## Which biaxial strain in the (001) plane brings Ta2Nb2V2C5N (Pm) to the wanted in-plane stress?

The task is to find the biaxial strain in the (001) plane that brings the in-plane stress of Ta2Nb2V2C5N (Pm) to −7.6 GPa, within 0.7 GPa. Calculations with PBEsol in VASP answer it. We restrict the search to -2, -1, +1 and +2 %, since the setup allows runs at these settings only.

We start at +2 % and get 6.8 GPa. The current value is too high, and more stretching needs more tensile stress. The next run therefore uses +1 % and returns 3.3 GPa. A linear estimate from the last two runs puts the target near −2.1 %. We run the nearest available setting, −2 %, and get −7.2 GPa. The result matches −7.6 GPa within the tolerance, and the search stops after three runs.